Runs with PET-OMAD-S in UPET search for the share of Se replaced by Te that brings the Debye temperature of CaSe (rock salt) to 283.3 K, within 4.0 K. The available settings are 0, 25, 50, 75 and 100 %, and nothing in between can be run.

At 25 %, the first result is 299.1 K. That is too high. One run cannot show which way to go, so a second one follows at 50 %. It gives 280.8 K. This lies within the tolerance. Done in two runs. Interpolation between the runs puts exactly 283.3 K at roughly 46.6 %.